The search covers 14 crystals that contain cadmium and seeks an effective hole mass of 0.45 mₑ, within 0.01 mₑ. The effective hole mass of each candidate is calculated separately with GLLB-SC in GPAW. Before these calculations, all structures were relaxed with PBEsol.

The following table reports the minimum direct gap of each candidate from earlier calculations.

| candidate | minimum direct gap (eV) |
|---|---|
| ZnCd3Se3S (Cm) | 1.6 |
| Zn2Cd2Te2SeS (Amm2) | 1.2 |
| CdSe (zinc blende) | 1.4 |
| ZnCdTeSe (Pmm2) | 1.4 |
| BeCd3Se2S2 (P3m1) | 2.0 |
| Zn2CdSeS2 (Imm2) | 2.4 |
| CdSe (wurtzite) | 1.5 |
| Zn3CdSeS3 (Pm) | 2.9 |
| Zn3CdTe4 (P-43m) | 1.8 |
| Zn6CdHgS8 (P3m1) | 1.9 |
| ZnCdHgTe3 (Imm2) | 0.8 |
| ZnCd5SeS5 (P2) | 2.3 |
| Zn3CdTe4 (Cm) | 1.8 |
| MgCdHgTe3 (P3m1) | 0.9 |

Among crystals that contain cadmium, a larger minimum direct gap mostly goes with a larger effective hole mass, according to earlier results. The search makes use of this.

The first candidate is ZnCd3Se3S, with an effective hole mass of 0.33 mₑ.

The result lies below the target. The search therefore moves to BeCd3Se2S2, whose minimum direct gap is larger at 2.0 eV, and obtains 0.44 mₑ.

The target of 0.45 mₑ is met by BeCd3Se2S2 at 0.44 mₑ. In total, two runs were needed.